Progress on screening crystals of space group P-6 that contain phosphorus by formation energy

This search goes through 12 crystals of space group P-6 that contain phosphorus looking for a formation energy of -0.749 eV/atom, within 0.010 eV/atom. We run PBE+U in VASP on one candidate at a time. From previous calculations we know the volume per atom for every candidate. Here they are:

| candidate | volume per atom (Å³) |
|---|---|
| PrGdNi12P7 | 12.7 |
| NdGdNi12P7 | 12.6 |
| Gd2Ni12As4P3 | 13.4 |
| Gd2Ni12P7 | 12.5 |
| GdTmCo12P7 | 12.0 |
| Gd2Mn12As3P4 | 13.8 |
| Eu2Mn12P7 | 13.2 |
| Eu2Co12P7 | 12.3 |
| Eu2Fe12As4P3 | 13.6 |
| Eu2Ni12As4P3 | 13.7 |
| GdZrCo12P7 | 11.8 |
| GdTmMo12P7 | 15.4 |

Among crystals of space group P-6 that contain phosphorus, a larger volume per atom has mostly gone with a higher formation energy in earlier results, so that is our guide here.

The first candidate is Gd2Ni12P7, and it gives -0.763 eV/atom. Since we fell short, the next candidate is NdGdNi12P7, whose volume per atom is larger at 12.6 Å³. It comes out at -0.756 eV/atom. With that, we have found the crystal we wanted, and no further candidates need checking.